Choosing the biaxial strain in the (001) plane for a desired static permittivity in K2MgH4 (I4/mmm)

The aim of this search is to find the biaxial strain in the (001) plane at which the static permittivity of K2MgH4 (I4/mmm) reaches 8.0, within 0.1. The question is answered with PBEsol calculations in VASP 6.6.1. The calculations are possible at the settings 0, +1.2, +2.4 and +3.6 % and at no others.

At 0 %, the first run gives a value of 7.7. The search began at one of the two extreme settings, and the value obtained there was too low. This leaves only the settings on a single side as options, and +2.4 % was run next. It gave 8.4. A straight line through the last two results reaches the target at about +1.0 %. The nearest available setting is +1.2 %, which gives 8.0. The value now agrees with the target of 8.0 within the tolerance, and the search is complete after three runs.

The table below lists all of the runs described above, in the order in which they were carried out.

| strain (%) | static relative permittivity |
|---|---|
| 0 | 7.7 |
| 2.4 | 8.4 |
| 1.2 | 8.0 |